Which biaxial strain in its plane brings the work function of FeCoO4 (single layer) to 7.44 eV, within 0.01 eV, was established by successive PBEsol calculations with GPAW 26.7.0. Only the settings 0, +1, +2 and +3 % can be examined, as the runs are restricted to these values.

Starting at 0 %, the calculation gives 7.47 eV. With the first run placed at one end of the range of settings and its result too high, the remaining candidates all lay on one side, and the following run, at +2 %, gave 7.39 eV. The straight line connecting the two latest results crosses the target at about +0.7 %, and the nearest available choice, +1 %, gives 7.44 eV. This lies within the tolerance, and the search ended there.